### Crystals of space group Pmm2 that contain tin: a search by formation energy

The task is to find, among 13 crystals of space group Pmm2 that contain tin, a crystal whose formation energy is −0.151 eV/atom within 0.030 eV/atom. I run PET-OMat-S in UPET for one candidate after another.

For each candidate, the mean nearest-neighbour distance is known from earlier work, and I collect the values in the following table.

\begin{tabular}{lr}
\hline
candidate & mean nearest-neighbour distance (Å) \\
\hline
GeSnPbC & 2.3931 \\
Si5Ge6Sn & 2.4400 \\
Au5PdSn2 & 2.8843 \\
Sn4Te2SeS & 2.9867 \\
Nb3V3GeSn & 2.5245 \\
CdSnSeS & 2.6831 \\
NiCuAgSn & 2.6759 \\
Si3Sn4C & 2.4425 \\
In3Cu2Au2Sn & 2.7350 \\
Co3CuAg2Sn2 & 2.6853 \\
Ni6MoSn & 2.5227 \\
SnPb3TeSe2S & 3.0355 \\
Cu3Ag3SnSb & 2.7797 \\
\hline
\end{tabular}

To pick candidates, I rely on what earlier results show for crystals of space group Pmm2 that contain tin: those with a larger mean nearest-neighbour distance mostly have a lower formation energy.

For Si3Sn4C, the first candidate, I get a formation energy of 0.422 eV/atom. Too high. The next candidate should have a larger mean nearest-neighbour distance, so I pick Cu3Ag3SnSb (2.7797 Å), which gives 0.084 eV/atom. From a linear estimate through the last two results, I expect the target near a mean nearest-neighbour distance of 3.0141 Å. The closest remaining candidate is SnPb3TeSe2S, at 3.0355 Å. It yields −0.474 eV/atom. The last two results, joined by a straight line, point to a mean nearest-neighbour distance of about 2.8874 Å. I pick Au5PdSn2, the nearest remaining candidate with 2.8843 Å, which gives −0.158 eV/atom. So this crystal is the one I wanted, and I stop here.